# Search among crystals of three elements for a specified effective hole mass

The question addressed here is which of 11 crystals of three elements reaches an effective hole mass of 0.641 mₑ, with a tolerance of 0.030 mₑ. It is answered by calculating the effective hole mass with LDA in GPAW, candidate by candidate. All structures used here were previously relaxed with PBE+D3(BJ).

The band gap of each candidate is known from earlier calculations and is listed below.

| candidate | structure | band gap (eV) |
|---|---|---|
| HfTiI8 | P2 | 0.94 |
| W2TeSe3 | C2/m | 0.70 |
| Au2WS4 | P-42m | 0.66 |
| LuYCl6 | C2 | 4.40 |
| MoTeSe | R3m | 0.53 |
| YAlO3 | P3m1 | 2.79 |
| Pt2SnS6 | P-31m | 0.78 |
| Mo2TeSe3 | P-3m1 | 0.39 |
| Si3As2O9 | P6_3/m | 4.61 |
| AlHO2 | Cmc2_1 | 5.28 |
| MgZnI4 | P2/m | 1.82 |

Earlier results for crystals of three elements show that those with a larger band gap mostly have a larger effective hole mass. This trend guides the choice of the next candidate.

AlHO2 is taken as the starting candidate, and its effective hole mass is found to be 1.202 mₑ. Too high, so LuYCl6 is tried next, with a smaller band gap of 4.40 eV. Its result is 1.384 mₑ. The result for LuYCl6 runs against the expected trend, moving away from the target. The band gap therefore offers only partial guidance, and the search continues. With the value too high, YAlO3 is chosen next for its smaller band gap of 2.79 eV. The calculation returns 1.303 mₑ. With the value too high, HfTiI8 is chosen next for its smaller band gap of 0.94 eV. The calculation returns 0.540 mₑ. This lies below the target. With its larger band gap of 1.82 eV, MgZnI4 is calculated next and gives 0.646 mₑ. The deviation from the target is within the tolerance, which identifies this crystal as the one sought.